**Biaxial strain in the (001) plane needed for a given mean nearest-neighbour distance in Sc3AlN4 (P2_1/m)**

This entry records a search for the biaxial strain in the (001) plane at which Sc3AlN4 (P2_1/m) attains a mean nearest-neighbour distance of 2.119 Å to within 0.002 Å, using PBEsol in VASP 6.6.1. For this question the available runs cover -3.6, -2.4, -1.2 and 0 % only.

The first run, at 0 %, gives 2.160 Å. Given that stretching a crystal usually moves its atoms apart, a result that is too high calls for a move toward −2.4 %. The run there gives 2.132 Å.

By a linear estimate from the last two runs, the target should lie near −3.5 %. Using the closest available setting, −3.6 %, gives 2.118 Å. This meets the target of 2.119 Å within the tolerance, and the search is complete.